This search looks for the biaxial strain in the (0001) plane that brings the density of ZrSiC2 (P3m1) to 4.46 g/cm³ (tolerance 0.01 g/cm³). Calculations use PET-OMat-S in UPET 0.3.1. The available settings are limited to -1.6, -0.8, 0, +0.8 and +1.6 %, and the answer must be sought among these.

At 0 % the first run comes out at 4.41 g/cm³. -0.8 % is the next setting to try, since the current value is too low and stretching a crystal usually lowers its density. It comes out at 4.46 g/cm³. Close enough to 4.46 g/cm³, so we're done.